We are looking for a crystal among 15 crystals that contain gallium whose effective hole mass is 0.27 mₑ to within 0.02 mₑ. The effective hole mass is calculated for one candidate after another, using r2SCAN+D3(BJ) in the unnamed code. The following table gives, for each candidate, the band gap found in earlier calculations.

| candidate | band gap (eV) |
|---|---|
| Ga2Se5 (C2/m) | 1.426 |
| Ga8Se5S3 (P3m1) | 1.601 |
| Ga5AsP3N (Imm2) | 0.901 |
| Al3Ga2InP6 (P31m) | 1.860 |
| YSc2GaN4 (I4/mmm) | 0.886 |
| GaIn5Se6 (Cm) | 0.880 |
| GaPSe2S2 (C2) | 2.035 |
| GaIn3Se2S2 (Pm) | 1.046 |
| Sc4GaN5 (R-3m) | 0.729 |
| Ga3InTe4 (P3m1) | 0.698 |
| ZnAl3GaCdO8 (R3m) | 3.593 |
| Ga4Te3Se (P-6m2) | 0.361 |
| Ga4TeSe2S (P3m1) | 1.107 |
| Ga2TeSe (R3m) | 0.918 |
| ScGaAu2S4 (P-3m1) | 1.190 |

Among crystals that contain gallium, earlier results show that the effective hole mass is mostly larger when the band gap is larger. This guided which candidate we tried.

Our first choice is Ga5AsP3N, with a calculated effective hole mass of 0.21 mₑ.

The result is below the target. Following the rule of thumb, we turn to a larger band gap and try Ga4TeSe2S (1.107 eV), which gives 0.28 mₑ.

With 0.28 mₑ, Ga4TeSe2S is a crystal that meets the target. That took two runs.